The aim is to find the biaxial strain in the (001) plane at which the band gap of ZrHfTi2O8 (I-4) reaches 3.23 eV, within 0.01 eV. Calculations with PBE in CP2K 2026.2 are used to answer this. Calculations are available only at the settings -2.4, -1.2, 0, +1.2 and +2.4 %.

The search begins at 0 %, where the result is 3.11 eV.
A second point is needed, as the value is too low but one run cannot show which way to go. At -2.4 %, the result is 3.23 eV.
That result is within the tolerance, and the search is complete after two runs.